I searched for the share of N replaced by As that gave BN (zinc blende) a lattice parameter a of 4.220 Å within 0.050 Å, calculating each setting with GFN1-xTB in tblite 0.8.0. Only the settings 0, 25, 50, 75 and 100 % were available for runs, so I could not check anything in between.

The starting point was 100 %, and the run there gave 4.709 Å. The result from the first run, made at an end setting, was too high. Because no setting existed past that end, the search could only continue in one direction, and 50 % gave 4.245 Å. Since that was close enough to 4.220 Å, no further runs were needed.